### Finding the share of P replaced by C that gives MoP (WC type) a chosen volume per atom

The share of P replaced by C is adjusted until the volume per atom of MoP (WC type) lies within 0.3 Å³ of 13.7 Å³. Each run uses r2SCAN as implemented in VASP. The available runs cover the settings 0, 33.3, 66.7 and 100 %. No other setting can be run.

The initial setting is 33.3 %. It gives 13.1 Å³. The result lies below the target. To find the direction, a second run follows at 100 %, giving 10.4 Å³. This step went in the wrong direction. A run at 0 %, on the other side, yields 14.4 Å³. The search ends without a setting that meets the target. The results for the neighbouring settings 0 % and 33.3 % enclose the target of 13.7 Å³. Both lie outside the tolerance. The better of the two is 33.3 %, which gives 13.1 Å³. Interpolating linearly between them gives about 18 % for the target.

All runs are collected in the following table. They appear in the order in which they were carried out.

<table>
<tr><th>share replaced (%)</th><th>volume per atom (Å³)</th></tr>
<tr><td>33.3</td><td>13.1</td></tr>
<tr><td>100</td><td>10.4</td></tr>
<tr><td>0</td><td>14.4</td></tr>
</table>